Matching a wanted maximum zone-centre phonon frequency without LO shift among crystals that contain antimony

Can one of 12 crystals that contain antimony reach a maximum zone-centre phonon frequency without LO shift of 417.5 cm⁻¹? A match within 10.0 cm⁻¹ counts. We test candidates one after another with PBE, run in Quantum ESPRESSO.

Earlier calculations give the mean nearest-neighbour distance of each candidate. The table lists them.

```
candidate     structure  mean nearest-neighbour distance (Å)
Al2SbP             P3m1                                 2.47
CuPtSb     half-Heusler                                 2.66
NaSbF4             R-3m                                 2.31
NbFeSb     half-Heusler                                 2.58
TaFeSb     half-Heusler                                 2.58
Ti3Sb             Pm-3n                                 2.69
K5AuSb2            R-3m                                 3.25
SrCuSb     half-Heusler                                 2.95
AlGa2SbP2          P3m1                                 2.43
Ga2SbP            P-4m2                                 2.50
TaNbSb2            Imm2                                 2.80
AuSbTeSe           P3m1                                 2.92
```

Earlier results give a useful hint, at least for crystals that contain antimony. The mean nearest-neighbour distances and maximum zone-centre phonon frequencies without LO shift mostly move in opposite directions. So a candidate with a larger mean nearest-neighbour distance likely has a lower maximum zone-centre phonon frequency without LO shift. The search begins with Al2SbP. The calculation gives 402.1 cm⁻¹. To bring the value up, we need a smaller mean nearest-neighbour distance. AlGa2SbP2 has 2.43 Å and gives 410.4 cm⁻¹. That is close enough to 417.5 cm⁻¹. The search among the crystals ends here.